Here the pressure serves as the setting to be tuned. The goal is an elastic constant C33 of 309.49 GPa for TaP (I4_1md), within 2.00 GPa, as calculated with PBEsol in VASP. The calculations are available only at the following settings: 0, 2, 4 and 8 GPa.

The search begins at 0 GPa, which gives 302.61 GPa.

The first run was made at an extreme setting. Its result was too low. This left only the settings on one side as candidates. The next choice was 4 GPa, which gave 318.17 GPa.

A linear estimate puts the target at roughly 1.8 GPa. The nearest setting, 2 GPa, gives 310.54 GPa.

This value is within the tolerance. The search ends after three runs.